The aim is a maximum atomic spin moment of 4.007 μB for MnNiP2S6 (C2), within 0.004 μB, and the biaxial strain in the (001) plane needed for it is determined by calculation (rev-vdW-DF2, VASP). Runs are possible at -3.6, -2.4, -1.2 and 0 % and at no other settings.

A first run was made at 0 %, giving 4.062 μB.

Since the first run, at an extreme setting, gave a value that was too high, the settings on one side only are left. The next run is made with -2.4 %, giving 4.005 μB.

The result lies within the tolerance of the target, and no further runs are made. In total, two runs were required.